Using PBEsol in the unnamed code, the lattice parameter a of Ni2SbAs (P-6m2) is calculated at several values of the pressure until it comes to 3.7121 Å, within 0.0030 Å. Possible runs are restricted to the settings 0, 2, 4, 6 and 8 GPa.

A first calculation at 2 GPa gives 3.7443 Å. Current value: too high. Because pressure usually shortens the lattice parameters, the search moves toward 6 GPa. Result: 3.7127 Å. That is close enough to the target 3.7121 Å, and the search ends after two runs.